Determination of the strain along [0001] under uniaxial stress at which Mg4SiSnO8 (P3m1) attains a given minimum direct gap

At what strain along [0001] under uniaxial stress does the minimum direct gap of Mg4SiSnO8 (P3m1) come to 2.913 eV? A result within 0.005 eV is accepted, and each run is made with LDA in SIESTA. The settings at which a calculation may be performed are restricted to 0, +0.5, +1 and +1.5 %.

A first run is made at 0 %, and a value of 2.976 eV is obtained. The first run was made at the extreme setting, and the value obtained is too high. Only settings on one side remain, so +0.5 % is taken next. It gives 2.946 eV. Drawing a straight line through the two most recent results places the target at about +1.05 %. The calculation is carried out at +1 %, the setting closest to this, giving 2.914 eV. The result agrees with the target within the tolerance, so the search is stopped after three runs.